For SrZn2Ge2 (I4/mmm), the biaxial strain in the (001) plane is adjusted until the mean nearest-neighbour distance comes to 2.7139 Å, within 0.0010 Å. The mean nearest-neighbour distance is calculated with r2SCAN in VASP. Runs are available only at -2, -1, 0, +1 and +2 %.

Starting at 0 %, the calculation gives 2.7196 Å.

So far the result is too high. Because stretching a crystal usually moves its atoms apart, the search moved to -2 %. That run gave 2.7091 Å.

A straight line through the last two runs reaches the target at about -1.1 %. The nearest available setting is -1 %. It gives 2.7143 Å.

The search finished after three runs. The last result is within the tolerance.